Calculations with PBE in the unnamed code were performed for one candidate at a time, to identify which of 10 crystals that contain molybdenum has a density of 9.26 g/cm³ within 0.30 g/cm³. Each candidate is listed below with its mean atomic mass, which was available before the search.

```
candidate           mean atomic mass (u)
TiMn2MoO6 (R3)                      35.0
HfMoO5 (I4mm)                       50.6
WMoN (P2/m)                         97.9
InMo7 (Im-3m)                       98.3
NbNiMo2 (Heusler)                   85.9
MoN (rock salt)                     55.0
WMoN (Imma)                         97.9
La2MoN2O2 (P-6m2)                   62.0
WMo3N4 (Fdd2)                       66.0
V2Mo (cubic Laves)                  65.9
```

For crystals that contain molybdenum, earlier results indicate that the density tends to be higher when the mean atomic mass is higher. This was used to select the next candidate.

Starting with La2MoN2O2, the density comes out as 6.70 g/cm³. The value lies below the target. NbNiMo2, whose mean atomic mass is higher at 85.9 u, was calculated next and gives 9.38 g/cm³. This crystal is the one sought, and the search ends after two runs.